## A target estimated Vickers hardness among crystals that contain boron

Target: an estimated Vickers hardness of 5 GPa, within 1 GPa, among 11 crystals that contain boron. Candidates are computed in turn with PBEsol in the unnamed code. The formation energy of every candidate is known from earlier calculations and listed below.

```
candidate          formation energy (eV/atom)
GaBSb2 (P3m1)                           0.292
Ga5BP6 (Cm)                            -0.342
B3AsPN (P3m1)                          -0.068
B6AsN5 (P31m)                          -0.698
Al2GaIn2B3P8 (Pm)                      -0.137
B6PN5 (P31m)                           -0.868
B6Sb5P (P31m)                           0.259
B4SbAsP2 (Cm)                          -0.043
GaB2P3 (P3m1)                          -0.201
GaBAs2 (P3m1)                           0.044
B3P2N (Cmc2_1)                         -0.464
```

The choice is guided by earlier results for crystals that contain boron: a higher formation energy has mostly come with a lower estimated Vickers hardness. B6Sb5P comes first. Its estimated Vickers hardness is 15 GPa. This is too high. The next candidate should have a higher formation energy. GaBSb2, at 0.292 eV/atom, gives 6 GPa. With this result the search has found its crystal, after two runs.